At which share of Zn replaced by Cd does the mean nearest-neighbour distance of MgZn2O3 (Cm) come to 2.03 Å, within 0.01 Å? We settle this by calculations with PBE in VASP. Calculations are available only at the following settings: 0, 25, 50, 75 and 100 %.

We begin at 0 % and obtain 1.99 Å. The opening run was placed at the edge of the range of settings. Its result fell short of the target, which leaves only the settings on one side to explore. Moving to 50 % gives 2.03 Å. That is close enough to the target of 2.03 Å, and the search stops.